For LiAlSn2O6 (R3), which biaxial strain in the (0001) plane gives a minimum direct gap of 2.81 eV, within 0.02 eV? I find out by running PBEsol calculations in Quantum ESPRESSO. Runs are available at -1.2, 0, +1.2 and +2.4 % and at no other setting.

Starting at 0 %, I obtain 2.67 eV. The value is below the target. With a single run I cannot tell the direction, so I try +1.2 % next and get 2.52 eV. The linear estimate from the last two runs is about −1.1 %. I use −1.2 %, the nearest available setting, which gives 2.80 eV. Close enough: the search finishes here, after three runs in total.